## Target electron affinity of SiGe (wurtzite): scan in thickness of a hydrogen-capped film with (10-10) faces

This section finds the thickness of a hydrogen-capped film with (10-10) faces giving SiGe (wurtzite) an electron affinity of 3.561 eV, within 0.008 eV, using PBEsol calculations in VASP. The permitted settings are 6.8, 10.2, 13.6 and 16.9 Å. No other values can be requested.

Starting value: 3.687 eV at 13.6 Å. The value is above the target, and the direction of change is not yet known. A second run at 6.8 Å gives 3.558 eV. This value meets the target within the tolerance, and the search is finished after two runs.